The task is to find the biaxial strain in the (0001) plane that brings the density of Co11Pd3 (P3m1) to 9.709 g/cm³, within 0.030 g/cm³, using MACE-MPA-0 in MACE. Before guessing, remember that the setting can only be -2.4, -1.2, 0, +1.2 and +2.4 %, because those are the runs we are able to do.

First we try 0 %, which gives 9.541 g/cm³.

We are too low at this point. The physics helps here: stretching a crystal usually lowers its density. So we move to −1.2 %, and that gives 9.706 g/cm³. So −1.2 % is our answer, with 9.706 g/cm³, found in two runs.